We search among 10 films with (11-20) faces for one with an ionisation energy of 8.04 eV within 0.09 eV, computing one candidate at a time with HSE06@PBE in GPAW. The structures come from a prior relaxation with PBEsol.

The table below lists the band gap of each candidate from earlier calculations.

\begin{tabular}{lrrr}
\hline
candidate & crystal structure & film & band gap (eV) \\
\hline
Ga3AlN4(11-20) & P3m1 & 6.3 Å & 3.31 \\
ZnSe(11-20) & wurtzite & 8.0 Å & 3.19 \\
Al2SbAs(11-20) & P3m1 & 6.3 Å & 1.11 \\
GeSnSeS(11-20) & R3m & 8.0 Å & 1.24 \\
ZnHgSeS(11-20) & R3m & 6.1 Å & 2.22 \\
BaCa2S3(11-20) & P-3m1 & 6.2 Å & 2.53 \\
Cs2PtC2(11-20) & P-3m1 & 5.6 Å & 1.30 \\
MgZnO2(11-20) & R-3m & 7.5 Å & 2.62 \\
AlBPN(11-20) & R3m & 4.7 Å & 1.39 \\
Al2O3(11-20) & R3m & 9.1 Å & 5.11 \\
\hline
\end{tabular}

Earlier results for films with (11-20) faces show that those with a larger band gap mostly have a higher ionisation energy. This guides the choice of the next candidate. The search opens with Cs2PtC2(11-20). Its ionisation energy is 1.90 eV. The result lies below the target. We move to a larger band gap and choose Al2O3(11-20) (5.11 eV), which yields 8.05 eV. The result lies within the tolerance. We take this crystal as the answer and end the search.